**Picking a crystal by its ionisation energy from films with (010) faces**

Which of these 13 films with (010) faces has an ionisation energy of 7.6 eV, within 0.1 eV? We calculate the ionisation energy for one candidate at a time, using WC in GPAW. The crystal structures themselves come from an earlier relaxation with PBE, a separate method.

Earlier calculations give us the band gap of every candidate, listed here:

| candidate | crystal structure | film | band gap (eV) |
|---|---|---|---|
| Ge2N2O(010) | Cmc2_1 | 8.8 Å | 1.700 |
| Al3AsP2(010) | Imm2 | 11.8 Å | 1.008 |
| HfTiO4(010) | P2_1/c | 9.5 Å | 2.807 |
| Si2GeN4(010) | P2_1/m | 7.5 Å | 0.925 |
| Pb2O3(010) | P2_1/c | 11.5 Å | 0.872 |
| Ta2O5(010) | Cmmm | 19.7 Å | 0.914 |
| Ga3InAs4(010) | Cm | 10.4 Å | 0.906 |
| BiSbTe2Se(010) | Cm | 4.2 Å | 1.435 |
| TaNO(010) | P2_1/c | 7.6 Å | 0.763 |
| Ga5AsP4(010) | Cm | 3.9 Å | 1.827 |
| GeO2(010) | Pbcn | 10.8 Å | 1.121 |
| GeSnN2(010) | Ima2 | 11.7 Å | 0.627 |
| MgZn2CdTe4(010) | Cm | 6.7 Å | 1.804 |

For films with (010) faces, a larger band gap mostly goes with a higher ionisation energy, as earlier results show. That helps us decide which candidate to try.

We begin with Al3AsP2(010), and the result is 5.5 eV.

We are below the target, which points to a larger band gap. The next candidate is Ga5AsP4(010), with a band gap of 1.827 eV, and it gives 5.6 eV.

Since the result is too low, the next candidate should have a larger band gap. We take HfTiO4(010) (2.807 eV) and get 7.6 eV.

This is close enough to 7.6 eV: HfTiO4(010) gives 7.6 eV. In total, we made three runs.